At what biaxial strain in the (0001) plane does Si4SnC5 (R3m) reach a density of 4.021 g/cm³, within 0.020 g/cm³? I addressed this with a series of PBEsol calculations in VASP. Calculations can be carried out only at the following settings: -1.5, 0, +1.5 and +3 %.

The initial calculation at 0 % resulted in 4.241 g/cm³. The value obtained so far was too high. Since stretching a crystal usually lowers its density, I chose +1.5 % as the next setting, which gave 4.131 g/cm³.

From a linear estimate through the last two points, the target should lie at roughly +3.0 %. I chose +3 % as the nearest available setting, which gave 4.026 g/cm³. With this value inside the tolerance, I stopped the search after three runs in total.

The table below lists all the runs described above in the order in which I carried them out.

| strain (%) | density (g/cm³) |
|---|---|
| 0 | 4.241 |
| 1.5 | 4.131 |
| 3 | 4.026 |